**Search over share of Si replaced by Ge for a prescribed volume per atom of SiSnC2 (R3m)**

This search determines the share of Si replaced by Ge that brings the volume per atom of SiSnC2 (R3m) to 13.65 Å³, within 0.05 Å³. Calculations use PBE and are performed in VASP 6.6.1. Runs are available only at the following settings: 0, 33.3, 66.7 and 100 %.

The first run is made at 66.7 % and gives 14.00 Å³. The value is too high, and the direction of change is not yet known. A second run at 33.3 % gives 13.68 Å³. This is within the tolerance, and the search ends.